### Target mean nearest-neighbour distance for HfTi3Si4 (Pmn2_1): search over biaxial strain in the (001) plane

We search for the biaxial strain in the (001) plane that brings the mean nearest-neighbour distance of HfTi3Si4 (Pmn2_1) to 2.4739 Å, allowing 0.0010 Å, using LDA in VASP 6.6.1. Calculations can be done at -1.5, -1, -0.5 and 0 % only, which sets the resolution of the answer.

The first run, at -1 %, gives 2.4625 Å. The current result is too low, and stretching a crystal usually moves its atoms apart. The search accordingly continues with -0.5 % and obtains 2.4695 Å.

From the last two runs, a linear estimate gives -0.19 %. At 0 %, the closest available setting, the result is 2.4764 Å. The search ends without a match. Settings -0.5 % and 0 % are neighbours, and their results enclose 2.4739 Å, yet both fall outside the tolerance. Closest is 0 % at 2.4764 Å. Linear interpolation puts the target near -0.18 %.